We sought, among 13 crystals that contain cobalt, a crystal with a density of states near the Fermi level of 0.77 states/eV per atom, within 0.03 states/eV per atom. The density of states near the Fermi level was calculated for one candidate at a time with PBEsol in Quantum ESPRESSO 7.5.

The following table lists, for each candidate, the mean nearest-neighbour distance established in earlier calculations.

| candidate | structure | mean nearest-neighbour distance (Å) |
|---|---|---|
| Co3Cu | P4/mmm | 2.4382 |
| GaCoCu2 | Heusler | 2.4685 |
| CoNi2 | P-3m1 | 2.4408 |
| ZrCo2Si2 | I4/mmm | 2.3486 |
| Co2CuAg | P-6m2 | 2.5188 |
| Co2PdPt | Pmmm | 2.6146 |
| MnCoNi3Pt3 | P-4m2 | 2.5533 |
| CoNiPt | P3m1 | 2.4806 |
| Co3Ni3Cu2 | P-4m2 | 2.4594 |
| CoNiSe3 | R-3 | 2.3296 |
| Co3InN | Pm-3m | 2.0540 |
| NbCo2Ir | Heusler | 2.5602 |
| BeFeCoSi | F-43m | 2.3011 |

Among crystals that contain cobalt, a larger mean nearest-neighbour distance has in earlier results mostly gone with a higher density of states near the Fermi level. The selection of candidates was guided accordingly.

1. For Co2CuAg, taken first, the result is 1.04 states/eV per atom.
2. Since the result is too high, a candidate with a smaller mean nearest-neighbour distance was selected, namely Co3Cu (2.4382 Å), which gives 1.07 states/eV per atom.
3. Contrary to the expected trend, Co3Cu moves the result away from the target, so the mean nearest-neighbour distance cannot be the sole guide. As the result exceeds the target, we turned to CoNiSe3, whose mean nearest-neighbour distance is smaller (2.3296 Å). The calculated value is 0.78 states/eV per atom.

This is the crystal sought, identified after three runs.